Which of 10 aluminium vacancies has a defect formation energy of 1.99 eV, within 0.30 eV? The defect formation energy is calculated with PBEsol in VASP, one candidate at a time. Previous calculations provide the outward shift of the neighbours of each candidate. They are listed in the table below.

| candidate | crystal structure | defect | mean outward shift of neighbours (Å) |
|---|---|---|---|
| Al2AsPO8 | I-4 | Al vacancy, cell of 23 atoms | 0.0 |
| Al4GaInN6 | Cm | Al vacancy (site 2 of 4), cell of 35 atoms | 0.2 |
| MgAl4CuO8 | F-43m | Al vacancy, cell of 27 atoms | 0.2 |
| AlGaCu2O4 | P-3m1 | Al vacancy, cell of 31 atoms | 0.2 |
| Al3In3Sb5As | Pm | Al vacancy (next to 4 Sb), cell of 23 atoms | -0.3 |
| AlCuIr | Pmmm | Al vacancy, cell of 23 atoms | 0.0 |
| TiTaAl6 | Cmmm | Al vacancy (site 2 of 3), cell of 31 atoms | 0.0 |
| AlSb | wurtzite | Al vacancy, +0.8% biaxial strain in the (0001) plane, cell of 35 atoms | -0.3 |
| GaAlN2 | Cm | Al vacancy (site 3 of 3), cell of 23 atoms | 0.2 |
| Y2AlN3 | R3 | Al vacancy (site 2 of 2), cell of 23 atoms | 0.5 |

For aluminium vacancies, previous results suggest a simple guide: where the outward shift of the neighbours is larger, the defect formation energy is mostly higher as well. The candidates are picked with this in mind. We begin with the Al vacancy in Al4GaInN6. Its defect formation energy comes out as 9.31 eV. Because this is too high, we try the Al vacancy in Al3In3Sb5As, which has a smaller outward shift of the neighbours (-0.3 Å), and obtain 2.04 eV. This is close enough to 1.99 eV, so this crystal is the answer to the search.